## Adjusting biaxial strain in the (100) plane to reach a chosen volume per atom in Ba2TiSnO6 (P4/mmm)

This search varies the biaxial strain in the (100) plane for Ba2TiSnO6 (P4/mmm). The target volume per atom is 13.10 Å³, within 0.02 Å³. Each run is a calculation with rigid-ion Morse in LAMMPS 22 Jul 2025. Only the settings -2.4, -1.6, -0.8 and 0 % can be computed.

First run at 0 %. Result: 13.44 Å³. Result so far: too high. From physics, stretching a crystal usually gives it more volume. The search therefore continues with -0.8 %, which gives 13.33 Å³. Drawing a straight line through the last two results points to about -2.47 %. The next run is at -2.4 %, the nearest possible. It gives 13.11 Å³. This is within the tolerance. The search ends.